At which strain along [001] under uniaxial stress does the density of ZrGeTe4 (Cmc2_1) reach 6.358 g/cm³, within 0.006 g/cm³? Calculations with PET-MAD-S 1.6+D3(BJ) in UPET 0.3.1 are used to find out. Results can be obtained at -3.6, -2.4, -1.2 and 0 %, but not at intermediate settings.

Starting at 0 %, the calculation returns 6.316 g/cm³. It is established that stretching a crystal usually lowers its density. With the value so far too low, the search continues at −1.2 %. The result is 6.345 g/cm³. The direction was right and the step too short. At −3.6 %, further on, the value is 6.399 g/cm³. Since the target falls between the values at −3.6 % and −1.2 %, −2.4 % is tried next. It gives 6.373 g/cm³. The target of 6.358 g/cm³ falls between the results of the neighbouring settings −2.4 % and −1.2 %. Both results lie outside the tolerance, so no setting is found. Of the two, −1.2 % comes closest, with 6.345 g/cm³. Interpolating linearly gives about −1.8 %.

For reference, the runs are tabulated below in the sequence in which they were carried out.

```
strain (%),density (g/cm³)
0,6.316
-1.2,6.345
-3.6,6.399
-2.4,6.373
```